Selecting from crystals that contain magnesium by effective hole mass

Which of 11 crystals that contain magnesium has an effective hole mass of 0.313 mₑ, within 0.020 mₑ? The effective hole mass is calculated for one candidate at a time with LDA in GPAW. Structural relaxation preceded the calculations and was done with PBEsol.

From earlier calculations, the minimum direct gap of every candidate is already known, as listed below.

```
candidate            minimum direct gap (eV)
MgV2O6 (C2/m)                           2.62
MgCdSe2 (P3m1)                          1.16
BaMg2Sb2 (P-3m1)                        1.46
MgZnSe2 (P3m1)                          1.45
MgHF (half-Heusler)                     3.94
MgGeN2 (R-3m)                           2.72
Mg7CdTe2S6 (P3m1)                       0.60
MgZnSe2 (R3m)                           1.45
Mg3H2Cl4 (I4/mmm)                       3.54
MgBeCd2Se4 (Pmm2)                       1.26
Mg2ZnCdS4 (Pm)                          1.88
```

In earlier results for crystals that contain magnesium, those with a larger minimum direct gap were mostly the ones with a larger effective hole mass. This is used to pick the next candidate.

A first calculation, for MgBeCd2Se4, yields an effective hole mass of 0.271 mₑ.

Since the result is too low, the next candidate has a larger minimum direct gap. MgZnSe2 (P3m1), with 1.45 eV, gives 0.312 mₑ.

This is the crystal that was looked for, and the search ends here.